One at a time, 9 crystals of space group C2 are calculated with PBE in GPAW until one shows a band gap of 2.7 eV, within 0.1 eV. The structures used here had been relaxed beforehand with PBEsol. The table below lists the mean atomic mass, already known, for each candidate.

\begin{tabular}{lr}
\hline
candidate & mean atomic mass (u) \\
\hline
AgAsO2 & 53.70 \\
Zr2HfTiSO7 & 46.07 \\
SiGe2S6 & 40.63 \\
Al3GaAg4Te4Se4 & 88.03 \\
SiGeSn2O8 & 38.84 \\
HfSi3O8 & 32.56 \\
In6BiSbAs2P2 & 102.62 \\
KCrAs2S7 & 42.31 \\
ZrHfTeSeS2 & 90.07 \\
\hline
\end{tabular}

Earlier results for crystals of space group C2 show that those with a higher mean atomic mass mostly have a smaller band gap, which guides the choice among these candidates.

For Al3GaAg4Te4Se4, the first candidate, the result is 0.8 eV.

With the result below the target, Zr2HfTiSO7 is chosen for its lower mean atomic mass of 46.07 u. It gives 1.9 eV.

That is too low, so a crystal with a lower mean atomic mass comes next: SiGeSn2O8, whose mean atomic mass is 38.84 u. It gives 2.7 eV.

The crystal thus meets the target within the tolerance, and the search ended.